At which pressure does the lattice parameter a of HfSi3O8 (Fmm2) reach 5.424 Å, within 0.003 Å? You answer this with PET-OMat-S calculations in UPET. For this task, you pick your runs from 0, 1.5, 3 and 6 GPa and from nothing else.

The search begins at 0 GPa, which gives 5.483 Å.

The current value is too high. From physics we know that pressure usually shortens the lattice parameters, so 3 GPa is the sensible next choice. It yields 5.451 Å.

A linear estimate from the last two runs points to about 5.5 GPa. You take the closest setting, 6 GPa, and get 5.422 Å.

At 6 GPa the result, 5.422 Å, lies within the tolerance. This takes three runs in total.